## Finding the pressure at which CsPbI2Cl (Pmmm) reaches a set band gap

Using PBEsol in GPAW 26.7.0, I search for the pressure that gives CsPbI2Cl (Pmmm) a band gap of 2.238 eV, with a tolerance of 0.007 eV. Before these calculations, I relaxed the crystal structures with PBE. In this workflow I am limited to the settings 0, 1, 2, 3 and 4 GPa.

I start at 0 GPa, which gives 2.271 eV. Because the first run, at the end of the range, gave a value that was too high, I could only move in one direction. I chose 2 GPa and obtained 2.223 eV. Drawing a straight line through the last two points, I expect the target at about 1.4 GPa. The run at 1 GPa, the nearest setting, gives 2.240 eV. With that, the target is met and no further runs are needed.